## Search among crystals of space group P-4m2 for a given mean nearest-neighbour distance

This search looked for a crystal among 12 crystals of space group P-4m2 whose mean nearest-neighbour distance came to 2.0691 Å within 0.0300 Å, calculating each candidate in turn with AM05 in VASP. The known values of mean atomic mass for the candidates were:

```
candidate,mean atomic mass (u)
NbGaO4,37.77
ZrHfO4,55.62
Hg2SeS,128.05
SiGe2Pb,95.14
AgInTe2,119.47
Nb5VSn2,94.11
Ga3CuP2Te2,73.73
GaAlN2,31.18
Zn2SeS,60.45
Ga2BiSb,117.55
HfSnC2,80.31
HfSiC2,57.65
```

Since earlier results for crystals of space group P-4m2 had mostly paired a higher mean atomic mass with a larger mean nearest-neighbour distance, this relation was used to pick the next candidate. The first candidate, HfSnC2, gave a mean nearest-neighbour distance of 2.1689 Å. The value lay above the target. Ga3CuP2Te2, with a lower mean atomic mass of 73.73 u, was calculated next and gave 2.4384 Å. With Ga3CuP2Te2, the result went the wrong way despite the rule of thumb, which showed that the mean atomic mass alone did not settle the matter. The search was continued. A result that high called for a lower mean atomic mass. The next candidate, NbGaO4, with a mean atomic mass of 37.77 u, gave 1.9238 Å. From the last two results, a straight line gave a mean atomic mass of roughly 47.92 u for the target. ZrHfO4, with 55.62 u, was nearest among those left and gave 2.0629 Å. The result matched the target of 2.0691 Å within the tolerance, so this crystal was the one sought.